For PtIr7 (Cmmm), we vary the biaxial strain in the (010) plane until the in-plane stress matches 5.93 GPa to within 2.00 GPa, calculated with PBEsol in VASP. Calculations are available only at -2.4, -1.2, +1.2 and +2.4 %.

A first calculation at +2.4 % returns 13.50 GPa. The value obtained so far is too high. It is known that more stretching needs more tensile stress, so the search moves to +1.2 % and obtains 7.18 GPa. The search is complete after two runs, since this value matches the target within the tolerance.